This section looks for the strain along [110] under uniaxial stress that gives LiZr4CuSb6 (I-42m) a volume per atom of 21.706 Å³, within 0.010 Å³. All runs use PBEsol in VASP. Calculations are available only at -3, -2, -1 and 0 %.

A first calculation at -3 % yields 21.567 Å³.

A result that is too low calls for a change of setting. The change is chosen because stretching a crystal usually gives it more volume. -1 % is taken next. It yields 21.708 Å³. This value is close enough to the target. The search is complete.